Here we look for the share of Zn replaced by Mg at which the band gap of ZnO (zinc blende) equals 1.95 eV, within 0.10 eV, based on PBEsol calculations in VASP. Runs are available only at the following settings: 0, 25, 50, 75 and 100 %.

A first run at 25 % yields 1.25 eV. The value is below the target, and a single run cannot tell the direction. A second run at 0 % gives 0.58 eV. From a straight line through the two latest results, the target should be reached at roughly 51 %. At 50 %, the nearest setting available, the result is 1.88 eV. This is close enough to 1.95 eV, so no further runs are needed.